Identifying a crystal with a target minimum direct gap among crystals of three elements

We sought, among 10 crystals of three elements, a crystal with a minimum direct gap of 4.048 eV to within 0.100 eV. Candidates were calculated one after another with r2SCAN+rVV10 using VASP. All structures used here were relaxed beforehand with r2SCAN. The following table gives the known mean atomic mass of each candidate.

| candidate | structure | mean atomic mass (u) |
|---|---|---|
| ScInN2 | P3m1 | 46.9 |
| HfSi2N4 | Imma | 41.5 |
| Bi2TeO6 | Cmce | 71.3 |
| CdZnS2 | Ima2 | 60.5 |
| HfGeTe4 | Cmc2_1 | 126.9 |
| GaHO2 | Pmn2_1 | 25.7 |
| LaCrSe3 | R-3c | 85.6 |
| TiGe3O8 | C2/m | 32.8 |
| Hf3TiO8 | Pmmm | 59.3 |
| CaZrO3 | P4mm | 35.9 |

The choice of candidates was guided by earlier results for crystals of three elements, in which a higher mean atomic mass mostly goes with a smaller minimum direct gap. For Hf3TiO8, the first candidate, the calculation yields 2.069 eV. The value lies below the target. The next candidate, GaHO2, has a lower mean atomic mass of 25.7 u and gives 4.027 eV. The result lies within the tolerance, and this crystal is therefore the one sought.